Finding a target shear modulus among crystals that contain calcium

Calculations with PBE in SIESTA are used to identify which of 13 crystals that contain calcium has a shear modulus of 15.67 GPa, to within 1.00 GPa. They are done one candidate at a time.

Values of the formation energy from earlier calculations are available for all candidates and are listed below.

```json
[
  {"candidate": "CaCuO2 (P4/mmm)", "formation energy (eV/atom)": -1.85},
  {"candidate": "CaMn2AsP (P3m1)", "formation energy (eV/atom)": -0.67},
  {"candidate": "SrCa4La3 (Im-3m)", "formation energy (eV/atom)": 0.07},
  {"candidate": "CaCdGeSe3 (P-6)", "formation energy (eV/atom)": -0.71},
  {"candidate": "Sr2Ca2AsPBr2 (I4/mmm)", "formation energy (eV/atom)": -1.61},
  {"candidate": "Ca4Li2ZnCd (R-3m)", "formation energy (eV/atom)": -0.15},
  {"candidate": "CaAuAs (P6_3/mmc)", "formation energy (eV/atom)": -0.87},
  {"candidate": "Ca3P4 (Fdd2)", "formation energy (eV/atom)": -1.03},
  {"candidate": "CaSc2CO2 (I4/mmm)", "formation energy (eV/atom)": -2.09},
  {"candidate": "BaSrCa2F8 (P2/m)", "formation energy (eV/atom)": -4.18},
  {"candidate": "CaCdPCl (Pmm2)", "formation energy (eV/atom)": -1.13},
  {"candidate": "CaZnO2 (P-6m2)", "formation energy (eV/atom)": -2.12},
  {"candidate": "Ca2AsH (P4/mmm)", "formation energy (eV/atom)": -0.98}
]
```

Since earlier results for crystals that contain calcium show that a higher formation energy mostly comes with a lower shear modulus, the candidates are chosen with this in mind. For Ca3P4, taken first, the result is 30.86 GPa. The value is above the target, which points to a higher formation energy. Accordingly, SrCa4La3 (formation energy 0.07 eV/atom) is calculated and gives 14.14 GPa. The last two results indicate, by a linear estimate, a formation energy of roughly −0.03 eV/atom. Among those left, Ca4Li2ZnCd with −0.15 eV/atom is nearest, and its result is 15.51 GPa. Since this is within the tolerance, this crystal is the one that was looked for.